**A crystal with a set minimum direct gap among crystals with the wurtzite structure**

11 crystals with the wurtzite structure are candidates. Target minimum direct gap: 1.267 eV, within 0.100 eV. Each is calculated in turn with PBE+D3(BJ) in Quantum ESPRESSO 7.5. Mean nearest-neighbour distance for each candidate, from earlier calculations:

| candidate | mean nearest-neighbour distance (Å) |
|---|---|
| SiC | 1.879 |
| GaP | 2.355 |
| GeC | 1.977 |
| AlSb | 2.659 |
| AlN | 1.889 |
| MgTe | 2.775 |
| GaAs | 2.459 |
| ZnS | 2.326 |
| MgO | 1.974 |
| GaN | 1.955 |
| ZnSe | 2.451 |

Among crystals with the wurtzite structure, a larger mean nearest-neighbour distance has mostly gone with a smaller minimum direct gap in earlier results. The choice follows this.

1. Run 1 is SiC, with minimum direct gap at 3.995 eV.
2. This is too high, so a crystal with a larger mean nearest-neighbour distance is taken next: GaAs, whose mean nearest-neighbour distance is 2.459 Å. It gives 0.398 eV.
3. By a straight line through the last two points, the target lies near 2.319 Å in mean nearest-neighbour distance. ZnS (2.326 Å) is nearest and gives 2.244 eV.
4. The last two results, joined by a straight line, reach the target at a mean nearest-neighbour distance of approximately 2.396 Å. The next candidate is therefore GaP (2.355 Å), giving 1.383 eV.
5. To bring the result down, ZnSe was tried, having a larger mean nearest-neighbour distance of 2.451 Å. It gives 1.321 eV.

This is the crystal sought, found after five runs.